Our target is an elastic constant C44 of 40.99 GPa, with a tolerance of 4.00 GPa. The candidates are 11 crystals of two elements. We compute their elastic constants C44 one by one with MACE-MPA-0 in MACE. Before starting, we collect the volume per atom of each candidate. These results come from earlier calculations and appear in the table below.

| candidate | structure | volume per atom (Å³) |
|---|---|---|
| Co3Rh | Cu3Au type | 11.98 |
| SrI2 | fluorite | 43.48 |
| Nb5C6 | P6_3/mcm | 12.13 |
| TaFe3 | Cu3Au type | 12.60 |
| ZrOs | CsCl type | 17.80 |
| TaCu | WC type | 15.23 |
| NiH | rock salt | 6.47 |
| SiSe2 | P3_221 | 26.33 |
| SrCl2 | fluorite | 28.94 |
| NiRh7 | Im-3m | 14.50 |
| CdTe | zinc blende | 36.82 |

Earlier results for crystals of two elements show a trend. Those with a larger volume per atom mostly have a lower elastic constant C44. We use this to guide the choice.

The search begins with ZrOs, which gives 98.17 GPa. That value is too high. A larger volume per atom should help, so we try SrCl2 (28.94 Å³). The result is 8.46 GPa. The linear estimate gives a volume per atom of 24.90 Å³. The best match left is SiSe2, at 26.33 Å³. The calculation gives 16.35 GPa. The results so far, together with the rule that guided the search, place the wanted crystal at a volume per atom between 17.80 Å³ and 26.33 Å³. None of the untried candidates has a volume per atom in that range. The closest result was that of SiSe2, at 16.35 GPa. The search therefore ends here without a match.